# Selecting a crystal from crystals that contain cobalt by its maximum atomic spin moment

The task is to find, among 8 crystals that contain cobalt, a crystal with a maximum atomic spin moment of 1.2 μB to within 0.1 μB. Each candidate is calculated in turn with vdW-DF-cx in SIESTA 5.4.2. The calculations start from structures that had already been relaxed with PBE.

Earlier calculations provide the density of states near the Fermi level for every candidate, as summarised below.

```json
[
  {"candidate": "CoNi3Pd2", "structure": "Amm2", "DOS within 0.2 eV of the Fermi level (states/eV per atom)": 1.400},
  {"candidate": "Co3NiB2", "structure": "Fmm2", "DOS within 0.2 eV of the Fermi level (states/eV per atom)": 1.223},
  {"candidate": "TiAlCoAg", "structure": "P4mm", "DOS within 0.2 eV of the Fermi level (states/eV per atom)": 0.894},
  {"candidate": "CoCu", "structure": "I4_1/amd", "DOS within 0.2 eV of the Fermi level (states/eV per atom)": 0.993},
  {"candidate": "TlCo2S2", "structure": "I4/mmm", "DOS within 0.2 eV of the Fermi level (states/eV per atom)": 0.716},
  {"candidate": "TiAlCoNi", "structure": "P4mm", "DOS within 0.2 eV of the Fermi level (states/eV per atom)": 0.959},
  {"candidate": "CoPd", "structure": "C2/m", "DOS within 0.2 eV of the Fermi level (states/eV per atom)": 1.218},
  {"candidate": "Al5CoNi4", "structure": "P4/m", "DOS within 0.2 eV of the Fermi level (states/eV per atom)": 0.510}
]
```

The choice of candidates was guided by earlier results for crystals that contain cobalt, in which a higher density of states near the Fermi level mostly came with a larger maximum atomic spin moment.

For the first candidate, Al5CoNi4, the calculation gives 0.0 μB.

This is too low, so a crystal with a higher density of states near the Fermi level comes next: TiAlCoAg, whose density of states near the Fermi level is 0.894 states/eV per atom. It gives 0.0 μB.

With the result too low, the search moves to Co3NiB2, whose density of states near the Fermi level of 1.223 states/eV per atom is higher, and obtains 0.8 μB.

The straight line through the last two points reaches the target at a density of states near the Fermi level near 1.388 states/eV per atom, and CoNi3Pd2, whose density of states near the Fermi level of 1.400 states/eV per atom is closest among those left, yields 1.9 μB.

Taken together, the results so far and the rule that guided the search place the wanted crystal at a density of states near the Fermi level between 1.223 states/eV per atom and 1.400 states/eV per atom, yet none of the candidates still untried falls in that interval. The closest result came from Co3NiB2, at 0.8 μB, and the search ends here after four runs.